Candidates: 10 crystals of space group R-3m. Target density: 7.24 g/cm³, within 0.50 g/cm³. Method: LDA in ABINIT 10.8.3, one candidate at a time. For every candidate, the mean atomic mass is already known:

| candidate | mean atomic mass (u) |
|---|---|
| NaTiO2 | 25.71 |
| MnIr | 123.58 |
| MnO2 | 28.98 |
| In | 114.82 |
| PdMo | 101.19 |
| PdPt | 150.75 |
| Nb2CN | 52.96 |
| FeO | 35.92 |
| MoS2 | 53.36 |
| PdRh | 104.66 |

Among crystals of space group R-3m, a higher mean atomic mass mostly goes with a higher density. Earlier results show this. The choice of candidate follows it.

The opening candidate, PdRh, yields 12.71 g/cm³. The value lies above the target. A candidate with a lower mean atomic mass is needed. MoS2, at 53.36 u, gives 5.39 g/cm³. The result falls short of the target. So the search moves to a higher mean atomic mass, picking PdMo (101.19 u). The result is 11.56 g/cm³. The search is complete, with three runs made in total. It did not find the wanted crystal. Its mean atomic mass should be between 53.36 u and 101.19 u, judging by the results and the search rule. The untried candidates all lie outside that range. MoS2's result of 5.39 g/cm³ was the closest.